VW2CN2 (Cm): finding the biaxial strain in the (010) plane that gives the wanted strain normal to the plane

To find the biaxial strain in the (010) plane at which the strain normal to the plane of VW2CN2 (Cm) comes to -1.27 %, give or take 0.20 %, I did a series of PBEsol runs in Quantum ESPRESSO. Runs are possible at -3, -1.5, +1.5 and +3 % and at no other settings.

First run: -3 %, result 1.82 %. The result so far is too high. Since a crystal that is stretched in a plane usually gets thinner across it, I moved to +1.5 %, which gives -0.75 %. From a linear estimate over the last two runs, the target should be near +2.4 %. The nearest setting I can use is +3 %: -1.41 %. The target of -1.27 % is met within the tolerance, and the search stops.